# Screening single layers by electron affinity

Target: an electron affinity of 4.32 eV, within 0.20 eV. The candidates are 16 single layers. Their electron affinity is calculated one by one with PBEsol in Quantum ESPRESSO 7.5.

Earlier calculations supply the band gap. The table gives it for every candidate.

| candidate | band gap (eV) |
|---|---|
| MoS3 | 0.53 |
| HgGeCl6 | 2.47 |
| GeSiO3 | 4.34 |
| NiPO3 | 0.84 |
| Bi2S2O | 1.87 |
| WMoSeS3 | 1.80 |
| B3P2N | 0.85 |
| Cs2O | 0.91 |
| ZnS | 2.64 |
| BiSb3Te4Se2 | 0.65 |
| Na2SnH6S6 | 2.69 |
| GeSnBi4Se8 | 0.40 |
| SrBi2Te4 | 1.17 |
| MgZnCl4 | 4.85 |
| CdGeCl6 | 2.69 |
| RhSbS4 | 0.21 |

Earlier results for single layers show a trend. Those with a larger band gap mostly have a smaller electron affinity. This guides the choice. The rule applies only to single layers. The opening candidate is Bi2S2O, with a result of 3.45 eV. The result is below the target. So a crystal with a smaller band gap comes next: Cs2O, at 0.91 eV. It yields 1.04 eV. Against the rule of thumb, Cs2O moved the value away from the target. The band gap does not settle everything. The search carries on. Since the result is too low, the next candidate has a smaller band gap. This is RhSbS4, at 0.21 eV, and it gives 5.51 eV. The last two results suggest, on a straight line, a band gap of about 0.40 eV. The nearest candidate still open is GeSnBi4Se8 (0.40 eV). Its result is 5.02 eV. The result is above the target. So a crystal with a larger band gap comes next: B3P2N, at 0.85 eV. It yields 3.59 eV. Drawn straight through the last two results, the line meets the target near 0.62 eV in band gap. BiSb3Te4Se2 comes nearest of the rest, at 0.65 eV. The value is 4.44 eV. This is the crystal sought. The search is complete.